**Al2Sb4As3P3 (P3m1): volume per atom against pressure**

Which pressure gives Al2Sb4As3P3 (P3m1) a volume per atom of 25.200 Å³, within 0.100 Å³? This is found by calculation, with PBE+D3(BJ) in VASP 6.6.1. The choice is restricted to 0, 1, 2, 3 and 4 GPa.

The search begins at 2 GPa, which gives 25.686 Å³. 4 GPa is tried next because the value so far is too high and pressure lowers the volume per atom. The result is 24.723 Å³. A straight line through the last two runs reaches the target at about 3.0 GPa. The nearest available setting, 3 GPa, gives 25.186 Å³. That meets the target of 25.200 Å³ within the tolerance, so no further runs are needed.